Sought is the strain along [0001] under uniaxial stress at which Zr4MoC5 (R-3m) has a density of 6.85 g/cm³ (within 0.01 g/cm³). Calculations with r2SCAN in VASP are used for this. Runs can be performed at the following settings only: 0, +0.8, +1.6 and +2.4 %.

A first run at 0 % gives 6.95 g/cm³. Because stretching a crystal usually lowers its density, a value that is too high indicates on which side the next setting should lie. The setting +1.6 % was taken and yielded 6.89 g/cm³. About +2.67 % is obtained as a linear estimate from the last two runs. +2.4 % is the nearest setting available, and 6.86 g/cm³ is found there. This result is accepted, as it falls within the tolerance of the target. The search required three runs.